The aim was a mean nearest-neighbour distance of 2.127 Å for GdScO3 (Pnma), within 0.001 Å, by adjusting the share of Gd replaced by Y. All runs were r2SCAN calculations in the unnamed code. We can run at 0, 25, 50, 75 and 100 %, but not at anything in between or beyond those.

A first calculation at 25 % came out at 2.124 Å. This falls short of the target. With only one point it is unclear in which direction to move, so the next run was at 0 %, which gave 2.127 Å. That falls within the tolerance, so no further runs were needed.